**Finding one of the crystals of space group C2/m with the wanted band gap**

Which of 13 crystals of space group C2/m has a band gap of 1.6 eV, within 0.2 eV? To answer this, we calculated the band gap of the candidates one at a time, with PBEsol in the unnamed plane-wave code. Earlier calculations have already given the mean nearest-neighbour distance for every candidate, and these values are collected in the following table.

```
candidate    mean nearest-neighbour distance (Å)
TaAsP                                      2.485
Mg5Sn2O7                                   2.052
VCr2As2I2                                  2.546
Ti2Co3Pt2Ir                                2.616
LaMg2TaO6                                  2.007
FeH4Cl2O2                                  1.360
CrPb2O5                                    1.891
Li2CO3                                     1.543
WSiGe                                      2.609
AgInTe2                                    2.935
Sr2Sb2S3O2                                 2.322
Ba2Nb2O7                                   1.986
Al2Ga2SnO8                                 1.845
```

Among crystals of space group C2/m, a larger mean nearest-neighbour distance has generally gone together with a smaller band gap in earlier results, so the search was steered accordingly.

1. For Li2CO3, the first candidate, the band gap turned out to be 4.5 eV.
2. The result was too high. We therefore chose a candidate with a larger mean nearest-neighbour distance, Sr2Sb2S3O2 with 2.322 Å, and obtained 1.0 eV.
3. Drawing a straight line through the two most recent results points to a mean nearest-neighbour distance of roughly 2.188 Å. Among the candidates left, Mg5Sn2O7 lies closest, at 2.052 Å, and its calculation returned 1.1 eV.
4. The result was too low. We therefore chose a candidate with a smaller mean nearest-neighbour distance, CrPb2O5 with 1.891 Å, and obtained 1.6 eV.

With this result the sought crystal had been found, and no further candidates were examined.